# Finding the pressure that gives Ni6Cu2PdSn3 (P-3m1) a chosen volume per atom

At which pressure does the volume per atom of Ni6Cu2PdSn3 (P-3m1) come to 12.68 Å³? The tolerance is 0.02 Å³. To answer this, I ran PBEsol calculations in GPAW. The calculations can only be done at 0, 1.5, 3, 4.5 and 6 GPa.

The search begins at 0 GPa. Here the result is 13.08 Å³. So far the result is too high. Since pressure lowers the volume per atom, the next setting should be 3 GPa. The run with 3 GPa gives 12.87 Å³. A linear estimate from the last two runs puts the target near 5.7 GPa. The closest setting I can use is 6 GPa. The result there is 12.68 Å³. This is within the tolerance. The search is complete.